# The band gap of crystals of space group R32: a search for a target value

Which crystal should we pick? The candidates are 10 crystals of space group R32. The goal is a band gap of 4.56 eV, within 0.20 eV. We compute the band gap of each candidate separately, with HSE06 in the unnamed code. Before these calculations, each structure was relaxed with PBEsol.

To guide the choice, we use the mean atomic mass. It is known for all candidates, as listed below.

| candidate | mean atomic mass (u) |
|---|---|
| SrSc2ZrO6 | 36 |
| YAlO3 | 33 |
| LiTa2AgO6 | 57 |
| SrSc2TiO6 | 32 |
| SrLaFe2O6 | 43 |
| SrSc2HfO6 | 45 |
| BaSc2B2O7 | 30 |
| SrHfAl2O6 | 42 |
| Nb3V3As2 | 73 |
| LaLuIn2O6 | 64 |

For crystals of space group R32, past results show a trend. When the mean atomic mass is higher, the band gap is mostly smaller. We let this guide the search.

Our first calculation is for BaSc2B2O7. It gives 5.79 eV. Above the target, so the next candidate should have a higher mean atomic mass. SrHfAl2O6, at 42 u, gives 5.42 eV. A linear estimate gives a mean atomic mass of about 70 u. We choose Nb3V3As2, whose mean atomic mass of 73 u is the closest remaining. The calculation gives 0.00 eV. Fit a straight line to the last two points. The target falls at a mean atomic mass of roughly 47 u. We pick SrSc2HfO6 (45 u), the nearest one left. We get 4.47 eV. This crystal is the one we were looking for.